For NiPd2PtGe4 (Pm), the share of Ge replaced by Si is varied until the calculated mean nearest-neighbour distance equals 2.404 Å within 0.004 Å. All runs use PBE in SIESTA. Calculations are available only at the settings 0, 25, 50, 75 and 100 %.

At 25 %, the first calculation yields 2.457 Å. Since the result is too high and its dependence on the setting is not yet known, a second calculation is made at 75 %, giving 2.420 Å. A straight line fitted to the previous two runs crosses the target at about 97 %. The next calculation uses the closest available setting, 100 %, and yields 2.406 Å. That result is within the tolerance, and the search is complete after three runs.

The table below lists all runs described above, in the order in which they were carried out.

```
share replaced (%),mean nearest-neighbour distance (Å)
25,2.457
75,2.420
100,2.406
```